This search goes through 10 crystals that contain aluminium to find a band gap of 3.3 eV, within 0.1 eV. One candidate is calculated at a time, using PBEsol in SIESTA.

The formation energy of each candidate is known from earlier calculations:

| candidate | formation energy (eV/atom) |
|---|---|
| Ti2AlC (P6_3/mmc) | −0.789 |
| BaAlSiH (P3m1) | −0.552 |
| TiAlCN (P3m1) | −0.929 |
| Al3AsP2 (P3m1) | −0.527 |
| YAl4N5 (Immm) | −1.454 |
| LaAl3Pt (I4mm) | −0.819 |
| Al5Co3 (Pm) | −0.311 |
| LaLuAl2O6 (P-3m1) | −3.239 |
| Al2GaN3 (Cm) | −1.366 |
| Al3Ga2AsN4 (Imm2) | −0.853 |

For crystals that contain aluminium, earlier results show that the band gap is mostly smaller where the formation energy is higher. This helps in choosing which candidate to try.

The first candidate is Al3Ga2AsN4. Its band gap comes out as 0.0 eV.

Since the value is too low, LaLuAl2O6 is chosen next for its lower formation energy, −3.239 eV/atom. It gives 3.2 eV.

That settles it: this is the crystal that was looked for.